## Using the strain along [001] under uniaxial stress to reach a target uniaxial stress for YGaN2 (P-4m2)

Using PBE in VASP, we will search for the strain along [001] under uniaxial stress at which the uniaxial stress of YGaN2 (P-4m2) comes to -1.02 GPa, allowing a deviation of 0.10 GPa. You cannot pick any value you like here. Runs are possible at -1.5, -0.75, +0.75 and +1.5 %, and at no other settings.

To begin, a run at +0.75 % yields 0.60 GPa.
So far the value is too high. Since more stretching needs more tensile stress, the next setting should lie on the side this points to, so we try -1.5 %. It gives -1.04 GPa.
This result is close enough to the target of -1.02 GPa, and the search stops here after two runs.